Finding the share of P replaced by As that gives TaWMoP3 (Amm2) the wanted mean nearest-neighbour distance

The task is to find out at which share of P replaced by As the mean nearest-neighbour distance of TaWMoP3 (Amm2) equals 2.5156 Å, within 0.0050 Å, using calculations with LDA in VASP 6.6.1. For this question, the runs are limited to 0, 33.3, 66.7, 83.3 and 100 %. Other settings cannot be computed here.

The calculation at 33.3 % comes first and gives 2.4710 Å. Since the value is too low and we do not yet know which way to go, we add a run at 0 %, which gives 2.4517 Å. That moved the value away from the target. So we turn around and try 83.3 %, which gives 2.5145 Å. We have hit the target of 2.5156 Å closely enough, so no more runs are needed. In total the search took three runs.